## Setting the pressure of BeS (zinc blende): a search over uniaxial strain along z

Search over uniaxial strain along z for BeS (zinc blende). Goal: pressure 2.66 GPa ± 0.20 GPa. Each run uses LDA in the unnamed plane-wave code. Runs are available only at -3, -2.5, -2, -1, -0.5, +0.5, +1, +1.5, +2, +2.5 and +3 %.

At +3 % the result is −2.87 GPa. Stretching a crystal lowers the pressure in it. With the value too low, the next run uses +2 % and gives −1.96 GPa. The last two runs, joined by a straight line, put the target near −3.08 %. The run at −3 %, the closest setting available, gives 3.28 GPa. A straight line through the last two runs reaches the target at about −2.41 %. The nearest available setting, −2.5 %, gives 2.70 GPa. This is within tolerance. The search ends.